I was looking for one among 12 crystals of space group Pmmm with a density of 9.6 g/cm³, to within 0.3 g/cm³. Each candidate was calculated in turn in SevenNet using SevenNet-0. For every candidate the mean atomic mass was already available, as listed below.

| candidate | mean atomic mass (u) |
|---|---|
| AlCuRh | 64.48 |
| Co2Cu2AgAuSn2 | 98.40 |
| HfTi2VS8 | 48.47 |
| Ni3Pt | 92.79 |
| AlRhRu | 76.99 |
| YTiC4 | 30.80 |
| CoNiPt2 | 126.95 |
| BaSrTiNbO6 | 46.17 |
| CoNiMo2 | 77.38 |
| Cs2CdPbBr5Cl | 102.04 |
| Fe2CoNi3Pt2 | 92.11 |
| Fe2CoPt | 91.43 |

I relied on a trend seen in earlier results for crystals of space group Pmmm: a higher mean atomic mass mostly came with a higher density.

The search began with HfTi2VS8, for which I got 4.0 g/cm³. Since the value was too low, I went for Fe2CoPt, with a higher mean atomic mass of 91.43 u. It came out at 12.3 g/cm³. From a linear estimate based on the last two results, the target corresponded to a mean atomic mass of roughly 77.46 u. The closest remaining candidate was CoNiMo2, at 77.38 u, which gave 9.8 g/cm³. Since that was close enough to 9.6 g/cm³, this crystal was the one sought.